To identify which of 10 crystals that contain germanium reaches a band gap of 1.558 eV, within 0.100 eV, the candidates are calculated in turn with PBEsol in SIESTA 5.4.2. The crystal structures had been relaxed beforehand with r2SCAN.

For every candidate, the mean atomic mass is already available, as listed below.

```
candidate	structure	mean atomic mass (u)
SiGe7	P3m1	67.06
ZrSiGe2O6	Pmm2	36.06
HfCo6Ge6	P6/mmm	74.45
SiGeO4	P321	27.45
ZrGeO4	P2_1/c	37.98
HfGeO3	cubic perovskite	59.82
Si3Ge	P2/m	39.22
HfTa2Ge6	C222	108.46
Al3Co4SiGe4	I-42m	52.94
Ta2WSi4Ge	Pmm2	91.34
```

Earlier results for crystals that contain germanium indicate that a higher mean atomic mass mostly comes with a smaller band gap, and the candidates are chosen with this in mind.

For HfTa2Ge6, taken first, the band gap is found to be 0.000 eV. The result falls short of the target, and a candidate with a lower mean atomic mass is therefore chosen, namely SiGe7 (67.06 u). It yields 0.149 eV. This is too low, so a crystal with a lower mean atomic mass is taken next: Si3Ge, with 39.22 u. It gives 0.420 eV. As the value is too low, SiGeO4 is calculated next, its mean atomic mass being lower at 27.45 u. The result is 3.885 eV. From a linear estimate through the last two results, the target corresponds to a mean atomic mass of about 35.35 u. The closest remaining candidate is ZrSiGe2O6, with 36.06 u, which yields 1.597 eV. The crystal sought is thus found after five runs.